Using r2SCAN in the unnamed plane-wave code, we calculate the change in volume per atom of 11 chlorine-doped crystals one after another until one reaches 2.472 % within 0.100 %.

Earlier calculations report the distance to the site's neighbours of all candidates, and the table below summarises these values.

<table>
<tr><th>candidate</th><th>crystal structure</th><th>defect</th><th>mean distance to neighbours (Å)</th></tr>
<tr><td>Zr4O</td><td>R-3</td><td>Cl-doped, cell of 30 atoms</td><td>2.4657</td></tr>
<tr><td>ZnInAsTe</td><td>R3m</td><td>Cl-doped, cell of 28 atoms</td><td>2.7667</td></tr>
<tr><td>YScSiO5</td><td>C2</td><td>Cl-doped, cell of 32 atoms</td><td>2.1339</td></tr>
<tr><td>SrGa2Te2Se2</td><td>Cccm</td><td>Cl-doped, cell of 28 atoms</td><td>2.8931</td></tr>
<tr><td>Zn2GaAgSe4</td><td>I-42m</td><td>Cl-doped, cell of 32 atoms</td><td>2.6590</td></tr>
<tr><td>ZnCu2GeS4</td><td>Pmn2_1</td><td>Cl-doped, cell of 32 atoms</td><td>2.5331</td></tr>
<tr><td>Ba3TiTa2O9</td><td>P-3m1</td><td>Cl-doped, cell of 45 atoms</td><td>2.4078</td></tr>
<tr><td>ZnHgSeS</td><td>Pmm2</td><td>Cl-doped, cell of 32 atoms</td><td>2.7842</td></tr>
<tr><td>Ti7WC4</td><td>R3m</td><td>Cl-doped, cell of 24 atoms</td><td>2.2997</td></tr>
<tr><td>Hf5Te4</td><td>I4/m</td><td>Cl-doped, cell of 27 atoms</td><td>2.8064</td></tr>
<tr><td>Hf3TiC2N2</td><td>P4mm</td><td>Cl-doped, cell of 32 atoms</td><td>2.5195</td></tr>
</table>

We rely on earlier results for chlorine-doped crystals, in which a larger distance to the site's neighbours mostly accompanies a smaller change in volume per atom, to select among the candidates.

Starting with Cl-doped ZnHgSeS, we find a change in volume per atom of 1.451 %. Since the result is too low, the next candidate has a smaller distance to the site's neighbours. For Cl-doped Zn2GaAgSe4 (2.6590 Å), we obtain 1.183 %. Here Cl-doped Zn2GaAgSe4 breaks the expected trend, ending further from the target, and distance to the site's neighbours therefore cannot decide alone. The search continues. To bring the value up, we select Cl-doped Zr4O, whose distance to the site's neighbours of 2.4657 Å is smaller, and obtain 2.516 %. This crystal therefore matches the target of 2.472 %, and the search stops after three runs.